Tuning the volume per atom of Mg3H4O5 (P-3m1) by strain along [1-100] under uniaxial stress

This search aimed to find the strain along [1-100] under uniaxial stress that brings the volume per atom of Mg3H4O5 (P-3m1) to 8.34 Å³, within 0.01 Å³. All runs used MACE-MPA-0+D3(BJ) in MACE 0.3.16. The possible settings were 0, +0.8, +1.6 and +2.4 %, and runs were restricted to these.

Starting at 0 %, we obtained 8.30 Å³. Because stretching a crystal usually gives it more volume and the last result was too low, the next setting followed directly: +0.8 %. Its run gave 8.34 Å³. That result met the target of 8.34 Å³, and no further runs were made.